Searching crystals of space group P4mm for a given Fermi velocity

The question: which of 9 crystals of space group P4mm has a Fermi velocity of 3.77 ×10⁵ m/s, within 0.10 ×10⁵ m/s? We calculate the Fermi velocity with r2SCAN in GPAW 26.7.0, one candidate at a time. The crystal structures had been relaxed beforehand, using PBE.

Each candidate's mean atomic mass is known in advance, and the table lists it.

\begin{tabular}{lr}
\hline
candidate & mean atomic mass (u) \\
\hline
Al2NiCu & 44.1 \\
InCuO2 & 52.6 \\
MnZnAlCu & 52.7 \\
CrFe2Ni & 55.6 \\
TiCoAuMo & 99.9 \\
TiCoRuW & 97.9 \\
Al2CuPt & 78.1 \\
TiTaCoRu & 97.2 \\
TiNbCoRu & 75.2 \\
\hline
\end{tabular}

For crystals of space group P4mm, earlier results suggest a simple rule: a higher mean atomic mass mostly means a lower Fermi velocity. We follow it here.

Our first calculation, for TiCoAuMo, gives 2.77 ×10⁵ m/s.

Too low, so we move to a lower mean atomic mass and try TiTaCoRu (97.2 u), which gives 3.53 ×10⁵ m/s.

The value is too low. Going to a lower mean atomic mass, the next candidate is Al2CuPt at 78.1 u, giving 8.86 ×10⁵ m/s.

Let's close this search. Our rule and the runs so far tell us the right crystal should sit between 78.1 u and 97.2 u in mean atomic mass. There is no remaining candidate in that interval. Of everything we computed, TiTaCoRu came closest, with 3.53 ×10⁵ m/s.